Workflow record: strain normal to the plane of NbCr2 (cubic Laves) controlled by biaxial strain in the (111) plane

For NbCr2 (cubic Laves), the biaxial strain in the (111) plane was sought at which the strain normal to the plane equalled −1.21 % to within 0.20 %. The runs used PBE in GPAW 26.7.0. The workflow allowed runs at -2, -1, +1 and +2 % and at no other settings.

The first run, at −1 %, gave 1.09 %. At this point the result was too high. It is known that a crystal that is stretched in a plane usually gets thinner across it. The search therefore moved to +1 %, which gave −1.09 %. This met the tolerance, and no further runs were needed. In total, two runs were made.